Among 9 crystals of space group I4/m, I searched for one with a lattice parameter c of 3.275 Å, to within 0.030 Å, calculating candidates one by one with r2SCAN+SOC in the unnamed plane-wave code.

The mean atomic mass is already known for every candidate and is listed below.

```
candidate	mean atomic mass (u)
HfTi4N4	47
TaAg4	122
Ta4W	182
Zr5Se4	86
Ta4NbC4	96
HfO2	70
ZrO2	41
TaPt4	192
Hf5Se4	134
```

For crystals of space group I4/m, earlier results suggest that the lattice parameter c is mostly smaller when the mean atomic mass is higher. I pick the next candidate with this in mind.

My first calculation is for ZrO2. The result is 4.001 Å.

Too high, so I move to a higher mean atomic mass and pick Hf5Se4 (134 u). The result is 3.513 Å.

Going by a straight line through the last two results, the target lies near a mean atomic mass of 179 u. The closest remaining candidate is Ta4W, at 182 u, which gives 3.255 Å.

I stopped here, since this crystal fits the target of 3.275 Å.